A screen of crystals with the hcp structure for a chosen bulk modulus

Using UPET 0.3.1 with PET-OMat-S, we calculate the bulk modulus of 16 crystals with the hcp structure one at a time, until one reaches 198.10 GPa within 10.00 GPa. Known values of the mean nearest-neighbour distance, taken from earlier calculations, are given for all candidates in the table.

\begin{tabular}{lr}
\hline
candidate & mean nearest-neighbour distance (Å) \\
\hline
Ag & 2.931 \\
Mg & 3.169 \\
Ni & 2.476 \\
Al & 2.823 \\
Be & 2.204 \\
Tl & 3.484 \\
Pt & 2.793 \\
Cu & 2.551 \\
Fe & 2.407 \\
Ru & 2.659 \\
Zr & 3.182 \\
Y & 3.537 \\
Ti & 2.879 \\
Co & 2.468 \\
Ir & 2.732 \\
Os & 2.698 \\
\hline
\end{tabular}

Among crystals with the hcp structure, a larger mean nearest-neighbour distance has mostly gone with a lower bulk modulus in earlier results, and the search uses this as a guide.

For Cu, the first candidate, the result is 142.71 GPa. Below target, so we choose a smaller mean nearest-neighbour distance. Fe (2.407 Å) gives 206.02 GPa. That matches the target of 198.10 GPa, and the search among crystals stops here.